I search for the strain along [110] under uniaxial stress that gives CdTe (rock salt) a volume per atom of 27.740 Å³ (tolerance 0.010 Å³), calculating with r2SCAN in GPAW 26.7.0. Runs are possible at -2.25, -1.5, -0.75 and 0 % only, so I have to work with those points.

Run 1, at 0 %, gives 27.943 Å³.

The last result is too high, and stretching a crystal usually gives it more volume. I therefore chose -0.75 % as the next setting. Result: 27.873 Å³.

A straight line through the last two runs reaches the target at about -2.18 %. The nearest available setting is -2.25 %, which gives 27.733 Å³.

This is close enough to 27.740 Å³, and the search ends.